Which of 9 crystals of four elements has a minimum direct gap of 1.257 eV, to within 0.100 eV? To answer this, the minimum direct gap is calculated with HISS in the unnamed code for one candidate at a time. The geometries were not optimised in this step, having previously been relaxed with r2SCAN.

For each candidate, the mean atomic mass is already available and is listed below.

\begin{tabular}{lrr}
\hline
candidate & structure & mean atomic mass (u) \\
\hline
Al2GaInN4 & P3m1 & 36.8 \\
LuAl2InO6 & P4/mmm & 44.0 \\
ZnPb2Te2Se & I4/mmm & 135.7 \\
Al2CuPSe2 & I-4m2 & 51.1 \\
GaIn4As2P3 & Imm2 & 77.2 \\
Al2GaInSb4 & P3m1 & 90.7 \\
LuAl2BiO6 & P4/mmm & 53.4 \\
LiMg2InS4 & I-42m & 37.3 \\
GaAuSiSe4 & I-4 & 87.2 \\
\hline
\end{tabular}

Among crystals of four elements, a higher mean atomic mass has in earlier results mostly gone together with a smaller minimum direct gap. The search draws on this tendency. The first calculation, for LuAl2BiO6, gives a minimum direct gap of 5.206 eV. Since the value exceeds the target, the next candidate should have a higher mean atomic mass. The choice falls on ZnPb2Te2Se (135.7 u), which gives 1.309 eV. This identifies the crystal sought, and the search concludes after two runs.